For AlIn3As2P2 (Pmm2), the biaxial strain in the (001) plane is adjusted until the calculated minimum direct gap lies within 0.009 eV of 0.998 eV. All runs use HSE06@PBE in GPAW. The atomic positions and cell shapes come from an earlier relaxation with PBE. The set of permitted settings is restricted to -3, -1.5, 0, +1.5 and +3 %.

Starting at -1.5 %, the result is 1.035 eV.
Since the result lies above the target and one run fixes no direction, a further run is made at -3 %. It yields 1.055 eV.
Assuming a straight line through the last two results, the target lies near +1.3 %. The run is made at the closest available setting, +1.5 %, and gives 0.959 eV.
A straight line through the last two runs reaches the target at about -0.3 %. The nearest available setting is 0 %, which gives 1.003 eV.
The tolerance is met, and no further runs are needed. The search took four runs.